In this example, runs with PBEsol in GPAW are made at different settings of biaxial strain in the (11-20) plane until the mean nearest-neighbour distance of SiGe5 (P3m1) lies within 0.001 Å of 2.456 Å. For this question, the available settings are 0, +0.75, +1.5 and +2.25 % only.

A first calculation at 0 % gives 2.431 Å. Result so far: too low. Physical basis for the next step: stretching a crystal usually moves its atoms apart. Next setting: +1.5 %, giving 2.447 Å. A straight line through the last two runs reaches the target at about +2.34 %. The nearest available setting is +2.25 %, which gives 2.456 Å. This meets the target of 2.456 Å within the tolerance. The search is complete.